We look for the volume per atom at which PbS (rock salt) has a pressure of -1.1 GPa, within 0.3 GPa. The runs use HSE06 in VASP 6.6.1. The calculations are restricted to the settings 24.521, 25.722, 26.214, 26.607, 26.656, 27.13 and 28.963 Å³.

The first run, at 25.722 Å³, gives 1.9 GPa. With the value too high, the next setting is chosen on the side indicated by physics: a smaller volume means a higher pressure. This gives 26.607 Å³, with the result -0.1 GPa. A straight line through the last two runs reaches the target at about 27.049 Å³. The nearest available setting is 27.13 Å³, which gives -1.1 GPa. The tolerance is met, so no further run is needed.